**Search over thickness of a film with (110) faces for the ionisation energy of AgGaS2 (I-42d)**

Goal: find the thickness of a film with (110) faces at which AgGaS2 (I-42d) has an ionisation energy of 7.531 eV, within 0.020 eV. We use PBE0@PBE calculations in GPAW 26.7.0. Structure relaxation was done with PBE prior to the calculations listed here. The data set covers 4.1, 6.1, 8.2 and 10.2 Å and no other settings.

The search begins at 6.1 Å, with a result of 7.210 eV. This is too low. One run does not show which way to go, so a second run is made at 10.2 Å. It gives 7.184 eV. This moved away from the target. So we go the other way, to 4.1 Å. The result is 7.528 eV. The target is met within the tolerance. The search ends after three runs.

The table below lists all runs described above, in the order they were made.

| thickness (Å) | ionisation energy (eV) |
|---|---|
| 6.1 | 7.210 |
| 10.2 | 7.184 |
| 4.1 | 7.528 |